The search covers 8 crystals of space group Pmma, with the goal of a maximum zone-centre phonon frequency without LO shift of 956 cm⁻¹ within 30 cm⁻¹. One candidate at a time is calculated with PBEsol, run in VASP. Each candidate's mean atomic mass, which is already available, is given in the table below.

| candidate | mean atomic mass (u) |
|---|---|
| TlPbBrCl2 | 112.48 |
| CuAuSn2 | 124.48 |
| IrW | 188.03 |
| TiIr | 120.04 |
| TaVB4 | 45.86 |
| IrMoO5 | 52.60 |
| TaSbO5 | 54.67 |
| Nb3V | 82.42 |

Previous work on crystals of space group Pmma indicates that a higher mean atomic mass usually accompanies a lower maximum zone-centre phonon frequency without LO shift. This relation helps decide which candidate to try next.

The first calculation, for Nb3V, yields a maximum zone-centre phonon frequency without LO shift of 244 cm⁻¹. The result lies below the target, so the next choice is TaVB4, with a lower mean atomic mass of 45.86 u. This gives 951 cm⁻¹. This crystal meets the requirement, and the search is complete after two runs.